The question here is at which biaxial strain in the (111) plane the mean nearest-neighbour distance of Al4AsP3 (P-43m) reaches 2.4056 Å, within 0.0008 Å, and we answer it with PBE calculations in VASP. Now, runs can be done at -0.75, 0, +0.75 and +1.5 %, but not at any other setting.

We start at 0 %, which gives 2.4009 Å.

What we have so far is too low. Physics helps here: stretching a crystal usually moves its atoms apart. Following that, the next setting is +0.75 %, and it gives 2.4034 Å.

The linear estimate from the last two runs is about +1.41 %. We take +1.5 %, as close as we can get, which gives 2.4056 Å.

So we have hit the target of 2.4056 Å within the tolerance, and it took three runs in total.

If you want the whole sequence at a glance, every run so far is in the table below, in the order it was made.

| strain (%) | mean nearest-neighbour distance (Å) |
|---|---|
| 0 | 2.4009 |
| 0.75 | 2.4034 |
| 1.5 | 2.4056 |